Which of 8 crystals that contain silicon has an effective electron mass of 0.56 mₑ, within 0.08 mₑ? We calculate the effective electron mass with WC in Quantum ESPRESSO, one candidate at a time. Before these calculations, the crystal structures had been relaxed with a different method, PBEsol. Before we start, it helps to look at the band gap of each candidate, which is known from earlier calculations.

```
candidate,band gap (eV)
SiGe (P-3m1),0.388
ZrHfTiSiO8 (I-4),3.193
Sr2SiCN4 (C2/m),1.464
Mg2HfSiO6 (Cc),4.550
Y2SiGeO7 (Cm),4.469
Si4SnC5 (R3m),0.708
ZrHf2Si3O12 (P1),4.751
ZrSiO4 (Cmmm),1.384
```

When we look at earlier results for crystals that contain silicon, a larger band gap tends to go with a larger effective electron mass. That gives us a sensible way to choose. First up is ZrHfTiSiO8, for which we obtain 2.34 mₑ. The result is above the target. Following the rule of thumb, we move to a smaller band gap and choose SiGe (0.388 eV), which gives 0.21 mₑ. If the band gap and the result were linked by a straight line, the target would sit at about 0.849 eV. We choose Si4SnC5, whose band gap of 0.708 eV is closest, and get 0.36 mₑ. A linear estimate from the last two results suggests a band gap of about 1.135 eV. Among the crystals still left, ZrSiO4 is nearest, at 1.384 eV. Its result is 0.57 mₑ. This crystal matches the target closely enough, and the search is complete.